Strain along [0001] under uniaxial stress needed for a chosen density of states near the Fermi level in VMnC2 (P-6m2)

Question: at which strain along [0001] under uniaxial stress does the density of states near the Fermi level of VMnC2 (P-6m2) reach 0.389 states/eV per atom, within 0.008 states/eV per atom? We answer this with LDA calculations in GPAW 26.7.0. Only the settings -3, -2, -1 and 0 % are available for runs.

We start at -3 %. The result is 0.449 states/eV per atom.

The opening run used one end of the settings. Its value is above what we want. Only the settings on one side can help now. With -1 %, the result is 0.365 states/eV per atom.

From a linear estimate, the target lies at about -1.6 %. We pick -2 %, the nearest available setting, and get 0.406 states/eV per atom.

-2 % and -1 % are neighbours among the available settings. Their results bracket the target of 0.389 states/eV per atom. Neither result is close enough. The better of the two is -2 %, which gives 0.406 states/eV per atom. On a straight line between them, the target would sit at about -1.6 %.

Below is a record of each run. The first row is the first run made.

```
strain (%)  DOS within 0.2 eV of the Fermi level (states/eV per atom)
-3                                                              0.449
-1                                                              0.365
-2                                                              0.406
```